Locating a wanted band gap among crystals of space group Cm

One candidate at a time, HSE06 calculations in VASP give the band gap of 9 crystals of space group Cm, with the aim of reaching 2.793 eV within 0.100 eV. All structures used here had first been relaxed with LDA. The table below gives the known mean atomic mass of each candidate.

| candidate | mean atomic mass (u) |
|---|---|
| AlIn3N4 | 53 |
| In2SiGeO7 | 40 |
| Al3In3Sb5P | 89 |
| GaIn3N4 | 59 |
| AlGa2InAs4 | 73 |
| Ge2Sb2Se5 | 87 |
| ScGaN2 | 36 |
| Zn4Se3S | 66 |
| Li3PSeS3 | 28 |

Since earlier results for crystals of space group Cm show that those with a higher mean atomic mass mostly have a smaller band gap, the mean atomic mass of each candidate offered a guide to where its band gap would lie. The first result is that of In2SiGeO7: 4.486 eV. This is too high, so a crystal with a higher mean atomic mass is next: Zn4Se3S, whose mean atomic mass is 66 u. It gives 2.857 eV. The search ends here, as this crystal is the one that was looked for.